Target mean nearest-neighbour distance of CuBiSeO (P4/nmm): determination of the biaxial strain in the (110) plane

Calculations with PET-OMat-S in UPET 0.3.1 determine the biaxial strain in the (110) plane at which the mean nearest-neighbour distance of CuBiSeO (P4/nmm) comes to 2.4291 Å, within 0.0007 Å. Runs can be performed at -3, -2, -1 and 0 % and at no other setting.

A first run at 0 % yields 2.4344 Å.

With the value too high and given that stretching a crystal usually moves its atoms apart, the next run uses -1 %. It gives 2.4293 Å.

The result is within the tolerance, so the search stops here, after two runs.